The biaxial strain in the (100) plane at which SiGeO4 (P-42_1m) attains a specified in-plane stress

The in-plane stress of SiGeO4 (P-42_1m) is to be brought to −8.22 GPa, within 0.80 GPa, by adjusting the biaxial strain in the (100) plane. All runs use MACE-MPA-0 in MACE 0.3.16. Results can be obtained at -1.6, -0.8, +0.8 and +1.6 %. Intermediate or additional settings are not available.

The run at +1.6 % returns 7.54 GPa. At this stage the result is too high. It is known that more stretching needs more tensile stress. The search therefore moves to −0.8 %, where the value is −3.87 GPa. On a linear estimate from the last two runs, about −1.71 % is required. The run at −1.6 %, closest to this, gives −7.78 GPa. With this result inside the tolerance, the search stops.